This section determines the shear strain between [001] and [110] at which MgO (rock salt) attains a band gap of 4.59 eV, with a tolerance of 0.01 eV. All runs use WC in FLEUR. The structures used here come from an earlier relaxation with PBEsol. Only the settings 0, +1.12, +2.25 and +3.38 % can be computed.

The search starts at 0 %, where the value is 4.63 eV. With the first run at the edge of the range and its value too high, one side of the range is closed. The next run is at +1.12 %. Its value is 4.59 eV. With this result the target is met within the tolerance. In total the search took two runs.